Calculations with PBEsol in CP2K were used to locate the biaxial strain in the (110) plane at which the volume per atom of HfN (zinc blende) came to 14.661 Å³, within 0.020 Å³. Only the settings -1, 0, +1 and +2 % were available for the calculations.

We started at 0 % and obtained 14.320 Å³. The result was too low, so the next setting was taken on the side indicated by the relation that stretching a crystal usually gives it more volume. +2 % was then calculated, giving 14.662 Å³. This value fell within the tolerance, so the search was concluded after two runs.